Screening crystals that contain zirconium for a target Young's modulus

The goal was to identify which of 13 crystals that contain zirconium has a Young's modulus of 86.23 GPa to within 10.00 GPa. For this purpose, the Young's modulus was calculated with PET-MAD-S 1.6 in UPET 0.3.1, one candidate after another.

The following table gives, for each candidate, the formation energy known from earlier calculations.

<table>
<tr><th>candidate</th><th>formation energy (eV/atom)</th></tr>
<tr><td>Zr2W3N5 (P-6m2)</td><td>−0.847</td></tr>
<tr><td>Zr3HfSi4 (Pm)</td><td>−0.959</td></tr>
<tr><td>ZrAg5 (P4/mmm)</td><td>−0.006</td></tr>
<tr><td>Zr3HfN4 (P4/mmm)</td><td>−1.964</td></tr>
<tr><td>ZrCdAu6Se6 (R3)</td><td>−0.335</td></tr>
<tr><td>Zr4Ti2NbMoSi8 (Cm)</td><td>−0.779</td></tr>
<tr><td>Zr6CN5 (C2/m)</td><td>−1.858</td></tr>
<tr><td>ZrAg (R-3m)</td><td>0.157</td></tr>
<tr><td>ZrTa5Au2 (P-4m2)</td><td>−0.077</td></tr>
<tr><td>Zr2HfNbN4 (P-6m2)</td><td>−1.805</td></tr>
<tr><td>Zr4Hf4C3N5 (Cm)</td><td>−1.692</td></tr>
<tr><td>Zr2CdHgS6 (R32)</td><td>−1.216</td></tr>
<tr><td>ZrHf3N4 (Cmmm)</td><td>−1.932</td></tr>
</table>

For crystals that contain zirconium, a higher formation energy has mostly been found alongside a lower Young's modulus in earlier results, which informed the order in which candidates were examined.

1. The initial calculation, for Zr3HfN4, gives 328.14 GPa.
2. This is above the target, so we turned to a crystal with a higher formation energy, namely Zr4Ti2NbMoSi8 (−0.779 eV/atom), which gives 239.27 GPa.
3. The value exceeds the target, and we therefore selected ZrAg, whose formation energy of 0.157 eV/atom is higher. Its calculation gives 34.40 GPa.
4. A straight line through the last two results puts the target at a formation energy of about −0.080 eV/atom. Of those left, ZrTa5Au2 comes nearest (−0.077 eV/atom), and it gives 144.27 GPa.
5. A straight line through the last two results puts the target at a formation energy of about 0.047 eV/atom. Of the candidates left, ZrAg5 comes nearest, with −0.006 eV/atom. It gives 81.27 GPa.

Its value matches the target of 86.23 GPa within the tolerance, so this is the crystal that was sought.